Our question concerns AuSn4 (Ccce): which biaxial strain in the (010) plane yields a volume per atom of 26.824 Å³ within 0.030 Å³? We proceed by running PBE calculations in CP2K. Calculations are available only at -0.8, 0, +0.8 and +1.6 %, so the answer has to be one of these settings.

A first calculation at +1.6 % yields 27.034 Å³.

At present the result is too high. We know that stretching a crystal usually gives it more volume, and this points towards 0 %. That setting gives 26.692 Å³.

A straight line through the last two runs reaches the target at about +0.62 %. The nearest available setting is +0.8 %, which gives 26.804 Å³.

This lies within the tolerance, so 26.824 Å³ counts as reached after three runs in total.